### Matching a target minimum optical phonon frequency within crystals that contain zinc

Using PET-OMAD-S in UPET, we calculate the minimum optical phonon frequency of 12 crystals that contain zinc one by one until one comes within 2 cm⁻¹ of 87 cm⁻¹. For each candidate, the bulk modulus is already known from earlier calculations:

| candidate | structure | bulk modulus (GPa) |
|---|---|---|
| Zn4CdSe4S | R3m | 61 |
| ZnCuSe2 | R3m | 69 |
| Zn4TeSe2S | Cm | 61 |
| Zn2AlCuS4 | I-42m | 81 |
| Zn2HgSe2S | I-4m2 | 62 |
| Mg2ZnCd4Se7 | R3m | 51 |
| Zn4Se3S | P-4m2 | 65 |
| ZnPb4TeSe4 | P3m1 | 41 |
| ZnHgAsBr | R3m | 39 |
| ZnBeTeSe | R3m | 60 |
| MgZn2CdS4 | I-42m | 66 |
| Zn2InAgSe4 | I-42m | 58 |

The choice is guided by a trend seen in earlier results for crystals that contain zinc: the ones with a higher bulk modulus mostly have a higher minimum optical phonon frequency.

The first candidate is MgZn2CdS4, and its minimum optical phonon frequency comes out as 73 cm⁻¹. That is too low. The next candidate, ZnCuSe2, has a higher bulk modulus (69 GPa) and gives 52 cm⁻¹. For ZnCuSe2, the value went the wrong way despite the rule of thumb. Clearly the bulk modulus does not tell the whole story, but we keep going. To bring the value up, we choose a crystal with a higher bulk modulus, namely Zn2AlCuS4 (81 GPa). The result is 86 cm⁻¹. The result falls inside the tolerance, so this crystal is the one we were after.